The pressure at which TiTaSiC (R3m) reaches a target mean nearest-neighbour distance

This section records a search for the pressure that brings the mean nearest-neighbour distance of TiTaSiC (R3m) to 2.285 Å, with a tolerance of 0.001 Å. All runs use PBE in VASP. Calculations are available only at the following settings: 0, 1.5, 3, 4.5 and 6 GPa.

The search begins at 6 GPa, which gives 2.267 Å. Because pressure usually brings the atoms closer together, a value that is too low points the search towards 4.5 GPa, where the result is 2.273 Å. Drawing a straight line through the last two results gives about 1.5 GPa for the target. The run is made at 1.5 GPa, the nearest available setting, and yields 2.285 Å. This value is acceptable, being within the tolerance, and the search concludes with three runs in all.